This search looks for the share of As replaced by P at which the volume per atom of AlInBiAs (Pmm2) equals 29.42 Å³ within 0.08 Å³. Each run is a PBEsol calculation in VASP 6.6.1. Calculations can be run at 0, 25, 50, 75 and 100 %, but not at values in between or beyond these.

At 0 %, the first calculation yields 29.81 Å³. Because the first run, at the end of the range, gave a value that was too high, I could only move in one direction. I chose 50 % and obtained 28.98 Å³.

A linear estimate from the last two runs puts the target near 23 %, so I run at 25 %, the closest setting available. It gives 29.39 Å³. The value is within the tolerance, which completes the search in three runs.